Calculations with PBEsol in VASP 6.6.1 locate the biaxial strain in the (100) plane at which the mean nearest-neighbour distance of Al2GaIn2P5 (Cm) comes to 2.411 Å, accepting a deviation of 0.001 Å. We compute this quantity only at 0, +0.75, +1.5 and +2.25 %.

A first calculation at +0.75 % gives 2.404 Å. Because stretching a crystal usually moves its atoms apart and the present value is too low, we choose +1.5 % as the next setting. It gives 2.411 Å. This result lies within the tolerance, and the search ends.